Calculations with SevenNet-l3i5 in SevenNet 0.13.0, one candidate at a time, are used to find which of 8 crystals of space group I-4 that contain tellurium has an elastic constant C33 of 42.2 GPa, within 0.6 GPa. For each candidate, the mean nearest-neighbour distance is available from earlier calculations, as listed here.

\begin{tabular}{lr}
\hline
candidate & mean nearest-neighbour distance (Å) \\
\hline
AlTlCdTe4 & 2.7362 \\
AlInCu2Te4 & 2.6395 \\
AlGaCdTe4 & 2.6933 \\
CdHg4Te4Se & 2.8087 \\
Sc2CdTe4 & 2.8185 \\
ScAlCdTe4 & 2.7143 \\
ZnGaInTe4 & 2.7070 \\
ZnHg4Te4Se & 2.7126 \\
\hline
\end{tabular}

We can be guided by a trend seen before in crystals of space group I-4 that contain tellurium: those with a larger mean nearest-neighbour distance mostly have a lower elastic constant C33. For the first candidate, AlInCu2Te4, we obtain an elastic constant C33 of 60.3 GPa. This is too high, so we turn to a crystal with a larger mean nearest-neighbour distance: AlTlCdTe4, with 2.7362 Å. It gives 32.9 GPa. From a straight line through the last two results we estimate a mean nearest-neighbour distance of 2.7034 Å. The nearest candidate left is ZnGaInTe4, with 2.7070 Å, giving 38.0 GPa. Drawing a straight line through the last two points, we expect the target near a mean nearest-neighbour distance of 2.6830 Å. The closest remaining candidate is AlGaCdTe4, at 2.6933 Å, which yields 41.9 GPa. Since this crystal meets the target, the search is finished after four runs.